Sought: a crystal among 13 crystals that contain nitrogen with a band gap of 2.221 eV, to within 0.100 eV. Calculations use PBE in CP2K 2026.2, one candidate after another. The structures used here had earlier been relaxed with PBEsol. The mean atomic mass of each candidate is already known:

```
candidate,structure,mean atomic mass (u)
NaLiH4N2,Fdd2,8
Sc5Al3N8,Cmm2,26
Al2InSb5N8,I-4m2,56
Si5GeN8,I-4,23
Ta2Nb2CN3,C2/m,75
Zr2HfCN2,C2/m,67
Zr2Ti3N5,C2/m,40
AlBN2,P-4m2,16
TaMo2SbN2,P4mm,87
Zr3HfN4,Pm-3m,64
Sc2AlInN4,Pmmm,36
AlIn5N6,Cm,57
Sc5InN6,P-3m1,35
```

Within crystals that contain nitrogen, mean atomic mass and band gap mostly move in opposite directions in earlier results, with a higher mean atomic mass giving a smaller band gap. This guides which candidate comes next. The first calculation, for Zr2Ti3N5, gives 0.000 eV. The value falls short, so the next candidate has a lower mean atomic mass: NaLiH4N2 (8 u), giving 2.263 eV. Its result matches the target of 2.221 eV within the tolerance, and the search stops after two runs.